# Locating a wanted band gap among crystals that contain selenium

The task in this entry is to find, among 15 crystals that contain selenium, one whose band gap is 2.33 eV within 0.09 eV. Each candidate is calculated separately with GLLB-SC in GPAW 26.7.0. Before these calculations I relaxed the crystal structures with a different method, PBEsol. Known beforehand is the mean atomic mass of each candidate. It is listed here.

| candidate | mean atomic mass (u) |
|---|---|
| Zn4SeS3 (Pm) | 54.58 |
| MgPb2TeSe2 (Imm2) | 120.71 |
| Zn2Be2Te2SeS (P3m1) | 64.38 |
| AlInCu2Se4 (I-4) | 73.10 |
| Zn3Cd2HgSe6 (P3m1) | 91.28 |
| Zn6Te4SeS (C2) | 84.48 |
| Pb3SeS2 (I4/mmm) | 127.45 |
| Zn6TeSeS4 (R3) | 60.59 |
| ZnSe (P6_3mc) | 72.18 |
| ZrSe2 (Pca2_1) | 83.06 |
| ZnCdSe2 (Cm) | 83.93 |
| CaZn2SeS2 (Imm2) | 52.32 |
| Zn2BeHgTe2Se2 (Pmm2) | 94.19 |
| Zn4Se3S (Cm) | 66.31 |
| MgZnSe2 (R3m) | 61.91 |

The choice is guided by a trend seen earlier for crystals that contain selenium. Where the mean atomic mass is higher, the band gap is mostly smaller.

1. The first candidate is ZrSe2, and its band gap comes out as 1.23 eV.
2. To bring the value up I take Zn4SeS3, whose mean atomic mass of 54.58 u is lower. It yields 3.21 eV.
3. The linear estimate through the last two points is a mean atomic mass of 67.24 u. The nearest candidate still open is Zn4Se3S, with 66.31 u. The result is 2.60 eV.
4. On a straight line through the last two results the target lies at a mean atomic mass of about 71.50 u, so I go to ZnSe, which comes nearest among the rest at 72.18 u. It yields 2.39 eV.

The search is complete after four runs, since this is the crystal sought.